The aim is to find the thickness of a film with (110) faces at which the band gap of HgSe (zinc blende) reaches 0.59 eV, to within 0.04 eV. Calculations with r2SCAN in GPAW 26.7.0 are used for this. Calculations are restricted to 4.3, 6.5, 8.7 and 10.9 Å, with no values in between.

The first run, at 8.7 Å, gives 0.86 eV. This is too high, and one run does not show which way to move, so a second run is made at 6.5 Å. It gives 0.96 eV. The last step went the wrong way, so the next run is at 10.9 Å, on the other side. It gives 0.59 eV. That meets the target of 0.59 eV within the tolerance, and the search stops after three runs.